The question is at which strain along [100] under uniaxial stress the transverse strain of ZrHfTiN3 (Imm2) reaches −0.423 %, within 0.040 %. It is answered by calculations with SevenNet-l3i5 in SevenNet 0.13.0. At settings other than -1.5, -0.75, +0.75 and +1.5 %, no runs could be done.

The first run, at −1.5 %, gives 0.441 %.

The current result is too high, and a crystal that is stretched in one direction usually shrinks across it. This fixes the side on which the next setting is chosen. At +0.75 % the calculation gives −0.216 %.

Drawing a straight line through the two most recent results gives an estimate of about +1.46 %. At the nearest available setting, +1.5 %, the value is −0.431 %.

This lies within the tolerance, and the search ends after three runs.